To establish the pressure that gives Li2TaNbO6 (R-3) a lattice parameter c of 13.6296 Å (tolerance 0.0090 Å), a series of PBE calculations was performed with SIESTA. Runs are available at 0, 2, 4 and 8 GPa and at no other settings.

The first run was performed at 0 GPa and gave 13.8142 Å. The current result was too high, and given that pressure usually shortens the lattice parameters, the appropriate next setting was 4 GPa. This run returned 13.7212 Å. The last two results, joined by a straight line, point to about 7.9 GPa. A calculation at the nearest available setting, 8 GPa, gave 13.6340 Å. With this value inside the tolerance, the search was concluded.